The study seeks the biaxial strain in the (100) plane at which Fe2Ni9Pt (P4/mmm) has a volume per atom of 11.800 Å³, within 0.020 Å³. We run MACE-MPA-0 in MACE 0.3.16 to find it. Runs are available at 0, +1.5, +3 and +4.5 % and at no other setting.

We start at 0 % and obtain 11.534 Å³. With the value too low, the study turns to the side that the physics favours, because stretching a crystal usually gives it more volume. It runs +1.5 % and obtains 11.674 Å³. From the last two runs, a linear estimate puts the target at about +2.9 %. The run at +3 %, the nearest available setting, returns 11.799 Å³. The value is close enough to the target, so the search concludes after three runs.